### The biaxial strain in the (001) plane at which Rh (fcc) reaches a desired Drude plasma energy

To find where the Drude plasma energy of Rh (fcc) comes to 10.43 eV, within 0.01 eV, we vary the biaxial strain in the (001) plane and calculate each setting with revPBE in Elk. The structures come from an earlier relaxation with PBEsol. We can compute the crystal only at -3, -2, -1 and 0 %.

Starting at −1 %, we get 10.33 eV. We are below the target but cannot yet tell which way to move, so the next run uses 0 % and returns 10.20 eV.

A straight line through the last two runs reaches the target at about −1.8 %. The nearest available setting is −2 %, and it gives 10.43 eV. That meets the target of 10.43 eV within the tolerance, so no further runs are needed.